### Selection from crystals of two elements by minimum optical phonon frequency

The aim is to find, among 10 crystals of two elements, one with a minimum optical phonon frequency of 344 cm⁻¹, within 10 cm⁻¹. Candidates are calculated one by one with HISS in the unnamed plane-wave code.

The following table gives the known mean atomic mass of every candidate.

| candidate | structure | mean atomic mass (u) |
|---|---|---|
| In2Cu | I4/mcm | 97.73 |
| NbAu3 | P4/mmm | 170.95 |
| BN | wurtzite | 12.41 |
| PtMo | Pmma | 145.52 |
| NbSe | NiAs type | 85.94 |
| Ti2In | P6_3/mmc | 70.18 |
| Be2Si | antifluorite | 15.37 |
| Zr3In | I4/mmm | 97.12 |
| V2W | I4/mmm | 95.24 |
| MoAs | P6_3/mmc | 85.44 |

Trend from earlier results, limited to crystals of two elements: higher mean atomic mass, mostly lower minimum optical phonon frequency. Candidates are picked accordingly.

Run 1 is Ti2In. Its minimum optical phonon frequency is 77 cm⁻¹.

To bring the value up, BN is taken next, with a lower mean atomic mass of 12.41 u. It gives 501 cm⁻¹.

Joining the last two results by a straight line, the target corresponds to a mean atomic mass near 33.80 u. Next is Be2Si, at 15.37 u, giving 383 cm⁻¹.

After three runs, no match was found. The results so far and the rule that guided the search place the wanted mean atomic mass between 15.37 u and 70.18 u, and no untried candidate falls in that range. The closest result was that of Be2Si, at 383 cm⁻¹.